Among crystals that contain nitrogen, a crystal with the wanted minimum direct gap

Among 15 crystals that contain nitrogen, we look for one whose minimum direct gap comes to 10.89 eV, with a tolerance of 0.30 eV. We compute the minimum direct gap candidate by candidate, using DD-r2SCANH in VASP. For the geometry, we rely on a prior relaxation with HSE06.

Each candidate comes with a known mean atomic mass, listed in the table below.

| candidate | mean atomic mass (u) |
|---|---|
| Mg3SbN (Pm-3m) | 41.7 |
| BN (wurtzite) | 12.4 |
| CuCSN (P6_3mc) | 30.4 |
| SrTaNO2 (P4mm) | 62.9 |
| Si3N4 (P31c) | 20.0 |
| Mg2PN3 (Cmc2_1) | 20.3 |
| SbNO (I2_12_12_1) | 50.6 |
| Al3B3SbP2N3 (P31m) | 28.3 |
| BaTaNO2 (P4mm) | 72.9 |
| Ge3N4 (P6_3/m) | 39.1 |
| NaN3 (R-3m) | 16.3 |
| PNO (I2_12_12_1) | 20.3 |
| Mg3AsN (Pm-3m) | 32.4 |
| AsNO (I2_12_12_1) | 35.0 |
| ScAlN2 (P4/mmm) | 25.0 |

The choice follows a trend from earlier results. In crystals that contain nitrogen, the minimum direct gap is mostly smaller when the mean atomic mass is higher.

We start with NaN3, whose minimum direct gap comes out at 8.33 eV. Since the last value is too low, the next candidate is BN, with a lower mean atomic mass of 12.4 u. We obtain 10.97 eV. That is close enough to 10.89 eV, and the search ends with this crystal.